The question was which of 10 crystals of three elements would reach a Young's modulus of 107 GPa, to within 9 GPa. To answer it, the Young's modulus was calculated for one candidate after another with MACE-MPA-0, using MACE 0.3.16.

For each candidate, the mean nearest-neighbour distance was known from earlier calculations. The values were as follows.

```
candidate,structure,mean nearest-neighbour distance (Å)
Sr3PbO,Pm-3m,2.810
AlCo2Cu,C2/c,2.501
Ta2Co9W,R3m,2.494
Hf4CoCu,C2/m,2.783
FeAuPt2,P4/mmm,2.791
Ti2NbN3,Immm,2.112
TaW4C5,P-6m2,2.195
V12GaSi3,Fm-3,2.378
In3Ru2Pb,Pmna,2.793
HfCr3N4,Cmmm,2.087
```

Earlier results showed a trend for crystals of three elements: those with a larger mean nearest-neighbour distance mostly had a lower Young's modulus. This guided which candidate was tried.

The first calculation was for Ta2Co9W, and the result was 296 GPa.

This was too high, so a crystal with a larger mean nearest-neighbour distance was chosen next: Sr3PbO, whose mean nearest-neighbour distance was 2.810 Å. It gave 81 GPa.

The last two results, joined by a straight line, pointed to a mean nearest-neighbour distance of about 2.772 Å. The next candidate was therefore Hf4CoCu, with 2.783 Å, and it gave 137 GPa.

To bring the value down, a candidate with a larger mean nearest-neighbour distance was needed. The choice was In3Ru2Pb, at 2.793 Å, and its result was 106 GPa.

This crystal was therefore the one sought, found after four runs.